**Search over biaxial strain in the (0001) plane for a target volume per atom in MoTeSe (P-6m2)**

We look for the biaxial strain in the (0001) plane that gives MoTeSe (P-6m2) a volume per atom of 22.18 Å³, to within 0.03 Å³, using PBE+D3(BJ) in VASP 6.6.1. We can run the calculations only at 0, +0.5, +1 and +1.5 %.

The run at +0.5 % gives 22.00 Å³. We know that stretching a crystal usually gives it more volume. With the value too low, the next setting is +1.5 %, and it returns 22.34 Å³. Drawing a straight line through the last two points puts the target near +1.03 %. At +1 %, the nearest option, we obtain 22.17 Å³. Done after three runs: +1 % yields 22.17 Å³, close enough to 22.18 Å³.